Finding the biaxial strain in the (0001) plane that gives WS2 (P6_3/mmc) a chosen minimum direct gap

The target is a minimum direct gap of 1.796 eV for WS2 (P6_3/mmc), with a tolerance of 0.010 eV. Runs with rev-vdW-DF2 in Quantum ESPRESSO 7.5 are made at different values of the biaxial strain in the (0001) plane until it is met. Calculations are available only at -0.75, 0, +0.75 and +1.5 %.

A first run at -0.75 % gives 1.899 eV. The first run used an extreme setting, and its value was too high. Only settings on one side therefore remain. The next run uses 0 %. It gives 1.794 eV. With 1.794 eV at 0 %, the target is met. The search ended after two runs.